Finding the right pressure for a chosen density in PbTe (rock salt)

The aim is to find the pressure that gives PbTe (rock salt) a density of 12.92 g/cm³, within 0.40 g/cm³. This is worked out with a series of calculations using PBEsol in the unnamed plane-wave code. The choice is limited to the settings that can actually be calculated, namely -2, 0, 3, 7, 15, 50, 75 and 100 GPa.

The first run, at 0 GPa, gives 8.32 g/cm³. The value so far is too low. Since pressure raises the density, the next setting to try is 7 GPa, which gives 9.37 g/cm³.

Drawing a straight line through the last two results puts the target near 30.7 GPa. We take 15 GPa, the closest setting on offer, and get 10.25 g/cm³. On a straight line through the last two points, the target sits at about 39.3 GPa. The closest setting available is 50 GPa, with a result of 12.77 g/cm³. With this result inside the tolerance, the search is complete after four runs.